This section looks for the biaxial strain in the (001) plane that gives TiTa2NbC4 (P2/m) a volume per atom of 11.079 Å³, allowing a tolerance of 0.020 Å³. The calculations were carried out with r2SCAN in VASP. Only a fixed set of settings was available for the calculations, namely -0.75, 0, +0.75 and +1.5 %, so the answer has to be one of these.

A first run was made at 0 %, and the result is 10.954 Å³. It is known that stretching a crystal usually gives it more volume. As the result up to this point was too low, this pointed towards +0.75 %, which gave 11.066 Å³. This is close enough to 11.079 Å³ to meet the tolerance, and so the search ended.